Among 10 crystals that contain tantalum, one with a density of states near the Fermi level of 1.095 states/eV per atom, within 0.030 states/eV per atom, is sought. Candidates are calculated one at a time with PBE in ABINIT.

The table lists the known mean atomic mass of every candidate.

| candidate | structure | mean atomic mass (u) |
|---|---|---|
| TaC | zinc blende | 96.48 |
| TaNbIrRu5 | Pmm2 | 121.43 |
| TiTa2C3 | Immm | 74.30 |
| Ta2NbCrN4 | P3m1 | 70.35 |
| MgTaO3 | cubic perovskite | 50.65 |
| TaInS2 | P6_3/mmc | 89.97 |
| TaNbRhRu5 | Pmm2 | 110.26 |
| TaFePb2Se6 | Fm-3m | 112.50 |
| ZrTaNb2N4 | R3m | 64.25 |
| TaNbCoRu5 | Pmm2 | 104.77 |

In earlier results for crystals that contain tantalum, mean atomic mass and density of states near the Fermi level mostly rise together, a higher mean atomic mass coming with a higher density of states near the Fermi level. The next candidate is chosen accordingly.

For TaC, the first candidate, the density of states near the Fermi level is 0.362 states/eV per atom. That is too low, so a crystal with a higher mean atomic mass comes next: TaNbIrRu5, with 121.43 u. It gives 1.083 states/eV per atom. The search therefore ends here with the crystal sought.